**Choosing the biaxial strain in the (0001) plane at which SiPbC2 (P3m1) attains a required mean nearest-neighbour distance**

We want the biaxial strain in the (0001) plane at which SiPbC2 (P3m1) has a mean nearest-neighbour distance of 1.9727 Å, within 0.0010 Å. To find it, runs are made with PET-OMat-S in UPET 0.3.1. Calculations can be run only at the following settings: -3, -2, -1 and 0 %.

A first calculation at 0 % yields 1.9880 Å.
So far the result is too high. Given that stretching a crystal usually moves its atoms apart, the setting on the side indicated is -2 %, and it yields 1.9726 Å.
Since this is close enough to 1.9727 Å, the search ends at this point.
An interpolation between the runs puts the point of exactly 1.9727 Å at roughly -1.99 %.